The task is to find, among 11 crystals that contain fluorine, a crystal whose density is 4.1 g/cm³ within 0.1 g/cm³. The calculations use LDA in CP2K. They are done one candidate at a time.

The candidates and their known mean atomic mass:

```
candidate            mean atomic mass (u)
NaVAgF6 (F-43m)                        33
Na3SeO4F (I4/mcm)                      26
NiSb2F12 (P-1)                         35
ZnCd2Br4F2 (Immm)                      72
Cs2CdCl2F2 (P4/mmm)                    70
K2CdCl2F2 (P4/mmm)                     43
Cs2CdPbF6 (R-3m)                       70
InF3 (ReO3 type)                       43
Al4N3F3 (C2)                           21
BiOF (Pbcm)                            81
CdSiF6 (P4/mmm)                        32
```

Among crystals that contain fluorine, a higher mean atomic mass mostly goes with a higher density. Earlier results show this. It guides which candidate to try next.

The first candidate is Cs2CdCl2F2. Its density comes out as 4.3 g/cm³.

The last result is too high. So the next candidate has a lower mean atomic mass: InF3, at 43 u. It gives 4.1 g/cm³.

The target was 4.1 g/cm³. This crystal meets it, so the search stops here.